Using mBJ in VASP, we calculate the band gap of 12 crystals that contain zinc one after another until one reaches 1.3 eV within 0.2 eV. Before these calculations, the crystal structures are relaxed with PBE. For every candidate, the mean atomic mass is already known and appears in the following table.

| candidate | structure | mean atomic mass (u) |
|---|---|---|
| ZnCdSe2 | R3m | 84 |
| ZnCdTe2 | R3m | 108 |
| ZnGeO3 | C2/c | 37 |
| Zn4CdO5 | Cm | 45 |
| ZnBe5O6 | P31m | 17 |
| MgTi2ZnO6 | R3 | 28 |
| MgZn4O5 | R3m | 37 |
| CaZnCd2O4 | P1 | 49 |
| ZnCd2Te3 | Cm | 112 |
| Mg2ZnO3 | Immm | 27 |
| ZnSiO3 | R-3 | 28 |
| Zn2Pb2TeSe3 | Fmm2 | 114 |

For crystals that contain zinc, earlier results link a higher mean atomic mass to a smaller band gap in most cases, which directs the search.

1. A first calculation for ZnCd2Te3 gives 1.7 eV.
2. The value exceeds the target, and we choose Zn2Pb2TeSe3, whose mean atomic mass is higher at 114 u. It gives 1.3 eV.

This crystal is the one sought, and the search ends.